r2SCAN calculations in the unnamed code are run one candidate at a time to find which of 10 crystals that contain selenium has a maximum zone-centre phonon frequency without LO shift of 870.0 cm⁻¹, within 7.0 cm⁻¹. Earlier calculations give the volume per atom for each candidate, as listed below.

```
candidate    structure  volume per atom (Å³)
CaSeO4          I4_1/a                12.383
Tl3AsSe3           R3m                30.145
Zn4SeS3           Pmm2                20.317
Sn2Se3S           Fmm2                25.103
Mg2SeS            P3m1                24.435
Mg2SeS             R3m                24.439
Zn2Cd2Te3Se       P3m1                30.316
CdSe               R3m                28.854
TaCu3Se4         P-43m                22.745
Mg6TeSe5          P3m1                27.455
```

The choice is guided by earlier results for crystals that contain selenium: those with a larger volume per atom mostly have a lower maximum zone-centre phonon frequency without LO shift. For the first candidate, Mg6TeSe5, the result is 329.9 cm⁻¹. Too low. Next comes CaSeO4, whose volume per atom is smaller at 12.383 Å³, and it gives 865.4 cm⁻¹. With the target of 870.0 cm⁻¹ met within the tolerance, this crystal is the one that was looked for.